**Finding the biaxial strain in the (10-10) plane at which Al3Ga3SbAs5 (P3m1) reaches a target density**

Which biaxial strain in the (10-10) plane gives Al3Ga3SbAs5 (P3m1) a density of 4.783 g/cm³, within 0.020 g/cm³? Runs with GFN1-xTB in tblite 0.8.0 are carried out until this is settled. The setup permits calculations at -3, -1.5, 0, +1.5 and +3 %, and no other values can be chosen.

At 0 %, the calculation yields 4.622 g/cm³. It is known that stretching a crystal usually lowers its density. With the present value too low, the search therefore continues with -3 %, and the result is 4.783 g/cm³. The result falls within the tolerance, and the search stops after two runs.